Log: mean nearest-neighbour distance of In2BiSb (P2_1/m) as a function of biaxial strain in the (100) plane

I am searching for the biaxial strain in the (100) plane that brings the mean nearest-neighbour distance of In2BiSb (P2_1/m) to 3.0469 Å, within 0.0010 Å. Each run is a PBEsol calculation in SIESTA 5.4.2. The settings open to me are -0.75, 0, +0.75 and +1.5 %, and nothing else.

Starting at +1.5 %, I get 3.0664 Å. Result is too high. From physics, stretching a crystal usually moves its atoms apart. Next I ran 0 %, and it gave 3.0539 Å.

By a straight line through the last two results, the target lies at about −0.84 %. I ran the nearest setting, −0.75 %, and got 3.0471 Å. That matches 3.0469 Å within tolerance. Done.